The aim is to find the strain along [100] under uniaxial stress at which ZrHfSi2O8 (I-4m2) has a mean nearest-neighbour distance of 1.7089 Å, within 0.0006 Å. The mean nearest-neighbour distance is calculated with PET-MAD-S 1.6 in UPET 0.3.1. Only the settings -2.4, -1.2, 0, +1.2 and +2.4 % are accessible to the calculations.

A first calculation at 0 % gives 1.7072 Å.

+1.2 % is chosen next because the value so far is too low and stretching a crystal usually moves its atoms apart. It gives 1.7087 Å.

With this result inside the tolerance of the target, the search is complete.